# Selecting a crystal with a target electron affinity from sheets that contain oxygen

This section seeks, among 11 sheets that contain oxygen, a crystal whose electron affinity equals 5.1 eV to within 0.2 eV, with each candidate calculated in turn using HSE06@PBE as implemented in GPAW. Before these calculations were carried out, the crystal structures had been relaxed with a different method, r2SCAN+D3(BJ).

The band gap of each candidate, known from earlier calculations, is listed in the following table.

<table>
<tr><th>candidate</th><th>form</th><th>band gap (eV)</th></tr>
<tr><td>SnO</td><td>single layer</td><td>3.410</td></tr>
<tr><td>TeSeO6</td><td>2 layers</td><td>4.222</td></tr>
<tr><td>CaH2O2</td><td>single layer</td><td>5.376</td></tr>
<tr><td>AgNO2</td><td>3 layers</td><td>2.349</td></tr>
<tr><td>SbAsO4</td><td>2 layers</td><td>4.799</td></tr>
<tr><td>Ge3Sb2O9</td><td>2 layers</td><td>4.776</td></tr>
<tr><td>ZnCdH4O4</td><td>single layer</td><td>3.970</td></tr>
<tr><td>AgBiCl2O</td><td>single layer</td><td>2.576</td></tr>
<tr><td>Sb2S2O</td><td>single layer</td><td>2.739</td></tr>
<tr><td>CdH2O2</td><td>single layer</td><td>3.899</td></tr>
<tr><td>ZnH2O2</td><td>2 layers</td><td>4.221</td></tr>
</table>

For sheets that contain oxygen, earlier results indicate that a larger band gap mostly comes with a smaller electron affinity. This relation is used to direct the search.

For the first candidate, ZnCdH4O4, the result is 1.6 eV. Because the value is below the target, AgNO2 is tried next, since its band gap of 2.349 eV is smaller. It returns 5.0 eV. It follows that this is the crystal being looked for, found after two runs.